We want to find the biaxial strain in the (110) plane at which CaF2 (fluorite) has a band gap of 9.269 eV, give or take 0.030 eV. The runs use HSE06 in VASP. You can choose from -3, -1.5, 0, +1.5 and +3 %. Other settings cannot be run.

At 0 %, the first calculation comes out at 9.346 eV. That is too high, and one run does not tell us which way to go, so we try +3 % next. It gives 9.069 eV.

A straight line through the last two runs reaches the target at about +0.8 %. The nearest available setting is +1.5 %, which gives 9.209 eV. The closest result is 9.209 eV, from +1.5 %, but it is still outside the tolerance. The target 9.269 eV lies between the results for the neighbouring settings 0 % and +1.5 %, and a linear estimate places it at about +0.8 %.